### The biaxial strain in the (11-20) plane at which BN (wurtzite) attains a chosen mean nearest-neighbour distance

We ask at which biaxial strain in the (11-20) plane the mean nearest-neighbour distance of BN (wurtzite) reaches 1.5614 Å, within 0.0010 Å, and answer this with PBEsol calculations in GPAW. Runs are available at -1.6, -0.8, 0, +0.8 and +1.6 % and at no other settings.

Our first calculation was done at 0 %. It yields 1.5586 Å. The value so far is too low. Since stretching a crystal usually moves its atoms apart, the next run moved to +0.8 %, which gave 1.5618 Å. This is within the tolerance of the target value, so the search ends here after two runs.